Of 12 crystals that contain potassium, one is sought whose formation energy comes to −0.452 eV/atom, within 0.100 eV/atom. Each candidate is calculated in turn with r2SCAN+D3(BJ) in the unnamed plane-wave code. The table gives the mean nearest-neighbour distance of the candidates, known from earlier calculations.

| candidate | structure | mean nearest-neighbour distance (Å) |
|---|---|---|
| K4CdAsP | R3m | 2.9270 |
| KWO3 | cubic perovskite | 2.1196 |
| KNa2Cl3 | Immm | 2.8045 |
| KZr2BiO6 | C2/m | 2.0940 |
| K3Au3Bi2 | P-6m2 | 3.0142 |
| KHf2BiO6 | C2/m | 2.0824 |
| KYS2 | R-3m | 2.8562 |
| K3Li3Bi2 | P-6m2 | 3.1942 |
| KSn2BiO6 | C2/m | 2.0781 |
| KLaHf2O6 | I-42m | 2.1816 |
| KTi2BiO6 | C2/m | 1.9687 |
| K2MgZnF6 | Fm-3m | 2.1502 |

Earlier results for crystals that contain potassium show that those with a larger mean nearest-neighbour distance mostly have a higher formation energy. This guides the choice among the candidates.

For the first candidate, KSn2BiO6, the formation energy comes out as −1.574 eV/atom.

The result is too low. A crystal with a larger mean nearest-neighbour distance follows, KNa2Cl3 at 2.8045 Å, and gives −2.181 eV/atom.

This goes against the rule of thumb: the value for KNa2Cl3 lies further from the target. Other factors besides the mean nearest-neighbour distance play a part. To raise the result, a crystal with a larger mean nearest-neighbour distance is taken: K3Li3Bi2 (3.1942 Å). Its result is −0.404 eV/atom.

This crystal meets the target of −0.452 eV/atom within the tolerance and is the one that was looked for.